Which of the crystals of space group R3m that contain selenium meets a target effective hole mass?

The aim is to identify, from 9 crystals of space group R3m that contain selenium, a crystal whose effective hole mass equals 0.9 mₑ with a tolerance of 0.1 mₑ. Candidates are calculated one after another with rev-vdW-DF2 in CP2K.

For each candidate, the minimum direct gap is already available from earlier calculations and is reported below.

```
candidate	minimum direct gap (eV)
MoSeS	1.6
ScSbTeSe2	0.7
CdPb4Te4Se	0.7
Al2TeSe	1.1
TiPbSeC	0.8
HgPb4Te4Se	0.8
GeSb2Te3Se	0.5
Zn2Cd2Te3Se	0.3
ZnPb3Se3S	1.3
```

For crystals of space group R3m that contain selenium, earlier data suggest that the effective hole mass is mostly larger where the minimum direct gap is larger, which is used to direct the search. We begin with ZnPb3Se3S, for which the effective hole mass is 0.5 mₑ. The result is below the target, so MoSeS, with a larger minimum direct gap of 1.6 eV, is calculated next and gives 0.8 mₑ. This crystal thus satisfies the target, and the search ends after two runs in total.